Locating a wanted maximum atomic spin moment among crystals of three elements

Calculations with PBE+U in VASP 6.6.1 search 11 crystals of three elements for a maximum atomic spin moment of 2.91 μB, within 0.20 μB, one candidate at a time. The following table reports the volume per atom of each candidate as known from earlier calculations.

| candidate | structure | volume per atom (Å³) |
|---|---|---|
| Cs2FeF4 | I4/mmm | 20.4 |
| Gd3Ni2Au | Pnma | 22.2 |
| MnTl2O4 | spinel | 15.1 |
| K4Cr2O5 | C2/c | 19.2 |
| Ni2B2O5 | P-1 | 9.6 |
| Cr2Cd2O5 | Ima2 | 12.7 |
| Eu6Si5C2 | Pmmn | 24.6 |
| Gd2GaRu2 | Cmce | 20.7 |
| EuFe4Sn2 | Pnnm | 18.5 |
| V4Bi2O11 | C2/m | 12.3 |
| LiMn11O17 | R3m | 13.5 |

The search draws on a trend among crystals of three elements: in earlier results, those with a larger volume per atom mostly show a larger maximum atomic spin moment.

1. The search starts with EuFe4Sn2, whose maximum atomic spin moment comes out at 6.75 μB.
2. The value lies above the target, and V4Bi2O11, with a smaller volume per atom of 12.3 Å³, comes next. The calculation yields 1.06 μB.
3. The last two results, joined by a straight line, reach the target at a volume per atom of about 14.3 Å³. Next comes MnTl2O4, the closest left at 15.1 Å³, which gives 4.57 μB.
4. A linear estimate calls for a volume per atom of about 13.8 Å³. The nearest candidate still untried is LiMn11O17, at 13.5 Å³, and its result is 4.54 μB.
5. That is too high, so the next candidate has a smaller volume per atom: Cr2Cd2O5, at 12.7 Å³. It gives 2.97 μB.

With this result, the search has found the crystal it looks for.